This part of the data set asks which of 12 crystals that contain zinc has a formation energy of −0.77 eV/atom, within 0.04 eV/atom. The formation energy is calculated for one candidate at a time with PBE in Quantum ESPRESSO. Previous calculations provide the mean nearest-neighbour distance of each candidate. They are summarised in the table below.

| candidate | structure | mean nearest-neighbour distance (Å) |
|---|---|---|
| ZnCdO2 | R3m | 2.046 |
| ZnCdO2 | P-4m2 | 2.066 |
| ZnSn3S4 | R-3m | 2.806 |
| ZnSnAsP | R3m | 2.490 |
| Zn7Te6Se | R-3m | 2.833 |
| MgZnSi2N4 | Pc | 1.833 |
| MgZnFeNi | Pmm2 | 2.611 |
| Mn2ZnAl | P4/mmm | 2.624 |
| ZnPb4Te3S2 | Cm | 2.865 |
| ZnHgTeS | R3m | 2.569 |
| Zn3SeS2 | P3m1 | 2.372 |
| MgZnO2 | P-6m2 | 2.024 |

The choice of candidates is guided by earlier results for crystals that contain zinc. In these, a larger mean nearest-neighbour distance has mostly come with a higher formation energy.

For the first candidate, ZnPb4Te3S2, the calculation gives −0.39 eV/atom.

Too high, so the next choice is Mn2ZnAl, whose mean nearest-neighbour distance is smaller (2.624 Å). The result is −0.11 eV/atom.

Mn2ZnAl did not follow the rule of thumb: its result lies further from the target. The mean nearest-neighbour distance is therefore not all that matters. The search goes on. To bring the result down, the search picks a crystal with a smaller mean nearest-neighbour distance: Zn3SeS2 (2.372 Å). It gives −0.78 eV/atom.

At −0.78 eV/atom, the value for Zn3SeS2 is close enough to −0.77 eV/atom, and the search stops after three runs.